EAM calculations in LAMMPS 22 Jul 2025, one candidate at a time, are used to find which of 10 crystals that contain copper reaches a Young's modulus of 94.1 GPa within 4.0 GPa.

Earlier calculations give the volume per atom of each candidate:

| candidate | structure | volume per atom (Å³) |
|---|---|---|
| CoNiCu | Imm2 | 11.26 |
| CoCu3 | C2/m | 11.65 |
| CoNi2Cu3 | Pmmm | 11.41 |
| Al2CuAg | R3m | 15.67 |
| ZrCu6Mo | Pmm2 | 13.33 |
| CoCu2Pt | P4mm | 12.14 |
| CuAgPt2 | P4/mmm | 14.17 |
| CoCuPt2 | P2/m | 12.86 |
| TiCu2Ag | Heusler | 14.91 |
| Cu2Pb | I4/mmm | 17.85 |

Earlier results show that crystals that contain copper with a larger volume per atom mostly have a lower Young's modulus. The selection follows this trend. For CuAgPt2, the first candidate, the Young's modulus is 180.6 GPa. The result exceeds the target. Next is Cu2Pb, with a larger volume per atom of 17.85 Å³, which yields 61.9 GPa. This is too low, so a crystal with a smaller volume per atom follows: Al2CuAg (15.67 Å³), giving 95.7 GPa. With this result, the crystal matching 94.1 GPa is found.